## Setting the density of GaInTeSe2 (R3m) by pressure

At what pressure does the density of GaInTeSe2 (R3m) reach 6.64 g/cm³, within 0.02 g/cm³? We answer this with LDA calculations in CP2K 2026.2. Only 0, 1, 2 and 3 GPa can be used as settings for the runs.

The first run, at 0 GPa, gives 6.52 g/cm³. Because pressure raises the density, a result that is too low calls for a move towards 2 GPa. That run gives 6.77 g/cm³. Linearly, the target should lie near 1.0 GPa. The closest setting available is 1 GPa, and it gives 6.65 g/cm³. That is within the tolerance of the target, so the search stops here.

The table below summarises each run in turn, in the order carried out.

| pressure (GPa) | density (g/cm³) |
|---|---|
| 0 | 6.52 |
| 2 | 6.77 |
| 1 | 6.65 |